We sought the strain along [100] under uniaxial stress at which the volume per atom of HfTi (Pmm2) reached 19.08 Å³ to within 0.02 Å³, using PBEsol calculations in GPAW 26.7.0. The available runs covered -1, 0, +1 and +2 % and no other settings.

We started at 0 %, which gave 19.12 Å³.

Because stretching a crystal usually gives it more volume, and the value so far was too high, we moved to −1 %. It gave 19.00 Å³. Between the neighbouring settings −1 % and 0 % the result passed the target of 19.08 Å³, but both values were outside the tolerance. We therefore recorded 0 %, whose value of 19.12 Å³ was closest, and noted that a straight line between the two results reached the target at about −0.3 %.